At which strain along [110] under uniaxial stress does the mean nearest-neighbour distance of SnO2 (Fd-3m) hit 2.0862 Å, within 0.0007 Å? We find out by running r2SCAN calculations in VASP. We can run the calculations at -3.6, -2.4, -1.2 and 0 % and at no other settings.

At 0 %, the first result is 2.0999 Å. So far the result is too high. We know that stretching a crystal usually moves its atoms apart, so that points to -2.4 % as the next setting. It gives 2.0903 Å.

The straight line through the two most recent runs hits the target around -3.4 %. At -3.6 %, the nearest available setting, we get 2.0859 Å. The search ends here, since this is within the tolerance. Total: three runs.